Hf4WSi5 (R-3m): finding the pressure for a given volume per atom

Question: at which pressure does the volume per atom of Hf4WSi5 (R-3m) reach 17.149 Å³, within 0.070 Å³? Calculations with PW91 in SIESTA answer it. The calculations can be done at 0, 3, 6, 9 and 12 GPa and at no other setting.

First run: 0 GPa, giving 18.558 Å³. Because pressure lowers the volume per atom and the current value is too high, the next setting to try is 6 GPa. This yields 17.800 Å³.

A straight line through the last two runs reaches the target at about 11.2 GPa. The nearest available setting is 12 GPa. It gives 17.168 Å³. That meets the tolerance, and the search stops after three runs.